Task: pick out, from 16 point defects in crystals that contain niobium, one with a defect formation energy of 4.35 eV (within 0.20 eV). The defect formation energy comes from PBE runs in VASP 6.6.1, one crystal per run. The table shows the maximum shift of a host atom for every candidate, taken from earlier calculations.

```
candidate,crystal structure,defect,max. shift of a host atom (Å)
Zr2TaNbN4,P-6m2,"C interstitial, cell of 33 atoms",0.713
Nb3Sn,Pm-3n,"N interstitial, cell of 33 atoms",0.114
YNbC2,R-3m,"C vacancy, cell of 27 atoms",0.200
TaNbN2,Imm2,"N interstitial, cell of 33 atoms",0.635
TiNbCo4,F-43m,"Co-on-Ti antisite, cell of 24 atoms",0.168
Nb2InC,P6_3/mmc,"N interstitial, cell of 33 atoms",0.203
Ta2NbN3,Pmc2_1,"H interstitial, cell of 25 atoms",0.044
Li2NbBiO6,R3,"Li vacancy (3-fold site), cell of 39 atoms",0.234
Sr3Ti2NbO9,P4/mmm,"Sr vacancy (site 2 of 2), cell of 29 atoms",0.118
ZrNbF6,Fm-3m,"Nb vacancy, cell of 31 atoms",0.150
Li16Nb2N8O,R-3,"Li vacancy (next to 5 Li, 3 N and 1 O), cell of 26 atoms",0.411
LiNbSO,Pmm2,"S vacancy, cell of 31 atoms",1.305
TaNb2Ru9,P4/mmm,"Ta-on-Nb antisite, cell of 24 atoms",0.005
NbW2,I4/mmm,"W-on-Nb antisite, cell of 27 atoms",0.018
NbWB4,P-6m2,"Nb vacancy, cell of 47 atoms",0.052
TaNbN,P31m,"Ta vacancy, cell of 26 atoms",0.145
```

We use a rule from earlier results for point defects in crystals that contain niobium. A larger maximum shift of a host atom usually comes with a higher defect formation energy. This guides the choice.

The first candidate is the N interstitial in Nb2InC. Its defect formation energy comes out at 1.27 eV.

A larger maximum shift of a host atom should bring the value up. So we try the N interstitial in TaNbN2, at 0.635 Å. The result is 4.22 eV.

The search ends here. This crystal is the one.